The task here is to find the pressure at which Re3B (Cmcm) has a lattice parameter c of 7.260 Å, allowing 0.004 Å either way. The calculations use WC in SIESTA 5.4.2. I can only run the calculation at the following settings: 0, 4, 8 and 12 GPa.

I begin at 0 GPa, which gives 7.315 Å. My result is too high at this point. Since pressure usually shortens the lattice parameters, the next setting should be 4 GPa. It gives 7.288 Å. Fitting a straight line through the two latest runs, I estimate 8.1 GPa. At 8 GPa, the closest setting available, the value is 7.262 Å. I have reached the target of 7.260 Å: 8 GPa gives 7.262 Å, and the search needed three runs.